Using PBEsol in Quantum ESPRESSO 7.5, we calculated the effective electron mass for one candidate at a time in order to find which of 10 crystals that contain niobium reaches 1.206 mₑ within 0.030 mₑ. Prior calculations have established the band gap of all the candidates, and we summarise them as follows.

| candidate | band gap (eV) |
|---|---|
| TaNbS5 (P2/m) | 0.456 |
| NbCu3Se3S (R3m) | 1.350 |
| NbInPt (half-Heusler) | 0.520 |
| Nb2Pd3Se8 (Pbam) | 0.443 |
| Cs3NbO8 (I-42m) | 2.901 |
| Sr2ScNbO6 (Amm2) | 1.623 |
| NbCuO3 (R3c) | 0.527 |
| NbTlF8 (Amm2) | 1.688 |
| Ca2LaNbO6 (Pmm2) | 2.305 |
| KNbO2 (P6_3/mmc) | 1.242 |

For crystals that contain niobium, previous calculations indicate that those with a larger band gap mostly also have a larger effective electron mass, and the next candidate was chosen on this basis. The search started with NbCu3Se3S, yielding 1.085 mₑ. To raise the value, a candidate with a larger band gap was selected. Sr2ScNbO6, with 1.623 eV, gave 1.199 mₑ. This crystal thus satisfies the target of 1.206 mₑ and concludes the search.